Calculations with PBE+D3(BJ) in VASP were used to determine at which biaxial strain in the (001) plane the mean nearest-neighbour distance of BiSCl (Pnma) comes to 2.723 Å, within 0.001 Å. Runs are available at -1.5, 0, +1.5 and +3 % and at no other settings, which means the setting in question can only be one of these.

The first run, at 0 %, gives 2.730 Å. Being too high, this value calls for a second run to settle the direction, made at -1.5 % and giving 2.737 Å. A straight line through the last two runs reaches the target at about +1.5 %, so the nearest available setting, +1.5 %, is taken next and gives 2.723 Å. This satisfies the tolerance, and the search is complete.

The following table gathers these runs, ordered as they were performed.

```
strain (%),mean nearest-neighbour distance (Å)
0,2.730
-1.5,2.737
1.5,2.723
```